At which strain along [110] under uniaxial stress does the transverse strain of Ba2SnPbO6 (P4/mmm) reach 0.18 %, within 0.02 %? We answer this with PBEsol calculations in SIESTA 5.4.2. The setting must come from the list -1, -0.5, +0.5 and +1 %, as these are the only values at which a run is possible.

The first run, at +1 %, gives -0.17 %. The value so far is too low. Since a crystal that is stretched in one direction usually shrinks across it, the next run moves to +0.5 %, which gives -0.09 %.

A linear estimate from the last two runs places the target near -1.19 %. We run at -1 %, the closest available setting, and obtain 0.18 %. Here the result reaches the target of 0.18 % within the tolerance, and the search ends.

The following table lists every run described above, in the order in which it was made.

```json
[
  {"strain (%)": 1, "transverse strain (%)": -0.17},
  {"strain (%)": 0.5, "transverse strain (%)": -0.09},
  {"strain (%)": -1, "transverse strain (%)": 0.18}
]
```